At which strain along [100] under uniaxial stress does the minimum direct gap of Sn2SeS3 (Imm2) reach 1.18 eV, within 0.02 eV? We answer this with r2SCAN calculations in VASP. The accessible settings are restricted to -2.4, -1.2, 0, +1.2 and +2.4 %.

At 0 %, the result is 1.05 eV. Since the result is too low and a single run fixes no direction, -1.2 % is tried next and gives 0.94 eV. From a straight line through the last two points, the target lies near +1.4 %. The run at +1.2 %, closest to it, yields 1.14 eV. Continuing beyond the last setting to +2.4 % gives 1.18 eV. The target is reached at +2.4 %, with 1.18 eV.